Using VASP and r2SCAN, we look for the biaxial strain in the (111) plane at which the calculated Fermi velocity of Sr (bcc) equals 2.976 ×10⁵ m/s, allowing a deviation of 0.008 ×10⁵ m/s. You are limited to the settings -1.5, -0.75, 0, +0.75 and +1.5 %, and no runs can be made at values in between.

As a starting point we take +0.75 %, and the result is 2.903 ×10⁵ m/s.

The result falls short of the target. To find out which way to move, we need a second run, at 0 %, and this one gives 2.863 ×10⁵ m/s.

The linear estimate based on the last two runs is about +2.12 %. Since +1.5 % is the nearest setting we have, we run there and find 2.973 ×10⁵ m/s.

Since the value now falls within the tolerance, no further runs are needed, and the search finishes after three runs.